Suppose we need a crystal with a quasiparticle mass enhancement of 1.430, within 0.050, from a set of 8 crystals that contain cobalt. Calculations with PBEsol+DMFT in w2dynamics are done for one candidate after another. All structures were first relaxed with r2SCAN and then used as they were. DMFT describes the paramagnet at 600 K.

We begin from the maximum instantaneous d-shell moment of each candidate, known from earlier calculations and shown in the table below.

| candidate | max. instantaneous moment of a d shell (μB) |
|---|---|
| TiCoSi (P-62m) | 1.6 |
| CoPb2 (I4/mcm) | 1.5 |
| TaCo2Si2 (I4/mmm) | 1.3 |
| Co3Ni3Ru (R3m) | 1.7 |
| LuGa5Co (P4/mmm) | 1.3 |
| CoSn (P6/mmm) | 1.4 |
| CoCu (CsCl type) | 1.7 |
| AlCo2AgTe4 (I-42m) | 1.7 |

For crystals that contain cobalt, a larger maximum instantaneous d-shell moment mostly goes with a larger quasiparticle mass enhancement, as earlier results show. We use this to choose among the candidates.

Starting with Co3Ni3Ru, we obtain 2.230. The result is too high. Following the rule of thumb, we pick CoPb2, which has a smaller maximum instantaneous d-shell moment of 1.5 μB, and obtain 1.698. Joining the two most recent results by a straight line, the target should lie at a maximum instantaneous d-shell moment of roughly 1.4 μB. We therefore try CoSn (1.4 μB) and obtain 1.427. It matches the target of 1.430, and the search stops with this crystal.